### Candidate crystals of space group Cmmm for a prescribed maximum zone-centre phonon frequency without LO shift

We seek a crystal with a maximum zone-centre phonon frequency without LO shift of 353 cm⁻¹, within 20 cm⁻¹, among 9 crystals of space group Cmmm. Each candidate is calculated in turn with SevenNet-0, using SevenNet 0.13.0.

The mean atomic mass is already known for every candidate. The table below lists it.

| candidate | mean atomic mass (u) |
|---|---|
| WMoSi4 | 65.4 |
| TiGeO4 | 30.7 |
| W2SO9 | 45.3 |
| Fe2CoNi2Pt3 | 109.2 |
| IrRuO4 | 59.5 |
| ZrGeO4 | 38.0 |
| RbKAl2F8 | 27.5 |
| HfGeO4 | 52.5 |
| TaNbO4 | 56.3 |

For crystals of space group Cmmm, the maximum zone-centre phonon frequency without LO shift has mostly decreased as the mean atomic mass increased in earlier results. The choice of the next candidate follows this pattern.

The first candidate is RbKAl2F8. Its maximum zone-centre phonon frequency without LO shift comes out as 634 cm⁻¹. The value exceeds the target, so the search moves to a higher mean atomic mass. The next candidate, IrRuO4, has 59.5 u. It yields 634 cm⁻¹. The target lies below this value. The next crystal should have a higher mean atomic mass, and Fe2CoNi2Pt3, at 109.2 u, is chosen. Its result is 226 cm⁻¹. The result is below the target. Moving to a lower mean atomic mass leads to WMoSi4, whose mean atomic mass is 65.4 u. The calculation gives 362 cm⁻¹. This crystal is therefore the one sought, and the search ends.